Screening crystals of space group P6/mmm by density of states near the Fermi level

This page tracks a search among 10 crystals of space group P6/mmm. The goal is a density of states near the Fermi level of 0.516 states/eV per atom, give or take 0.020 states/eV per atom. Candidates are calculated one by one with PBEsol in GPAW 26.7.0.

The table below shows the volume per atom for each candidate. These values come from earlier calculations.

| candidate | volume per atom (Å³) |
|---|---|
| CuC6 | 8.7 |
| AuC6 | 12.3 |
| NbGa2 | 15.8 |
| ScC2 | 8.1 |
| TaB2 | 9.1 |
| YRu3Si2 | 15.8 |
| LaPb2 | 30.5 |
| LiPt3B | 14.1 |
| AgC6 | 13.4 |
| CoSi | 12.3 |

The choice is guided by earlier results for crystals of space group P6/mmm. They show that a larger volume per atom mostly comes with a higher density of states near the Fermi level.

For LaPb2, the first candidate, we get 0.728 states/eV per atom.

Too high. We move to a smaller volume per atom and try NbGa2 (15.8 Å³). The result is 0.508 states/eV per atom.

The result is close enough to the target. So this crystal is the one we wanted.